For Ga5InN6 (Cm), the biaxial strain in the (001) plane giving an effective hole mass of 0.294 mₑ, within 0.005 mₑ, was sought. The runs used PBE in VASP. Runs were available for -2, -1, 0, +1 and +2 %, and only for these.

The search began at -2 %, which gave 0.393 mₑ. The first run used a setting at one end of the range and gave a value that was too high. The search therefore moved to the only side left and tried -1 %, which gave 0.370 mₑ. From the last two runs, a linear estimate placed the target near +2.3 %. Since +2 % was the closest available setting, it was used, giving 0.294 mₑ. This was within the tolerance, and the search ended after three runs.